Uniaxial stress of AlIn2AsP2 (Cm) as a function of strain along [010] under uniaxial stress

The question addressed here is at which strain along [010] under uniaxial stress the uniaxial stress of AlIn2AsP2 (Cm) comes to -2.14 GPa, allowing a deviation of 0.20 GPa. Calculations with LDA, run in SIESTA, are used to answer it. Runs can be carried out at -2, -1, +1 and +2 % and at no other settings.

The first run, at -1 %, gives -0.99 GPa. The result up to here was too high. Given that more stretching needs more tensile stress, the appropriate next setting was -2 %, and it gave -2.01 GPa. The result falls within the tolerance around the target -2.14 GPa, which ended the search after two runs.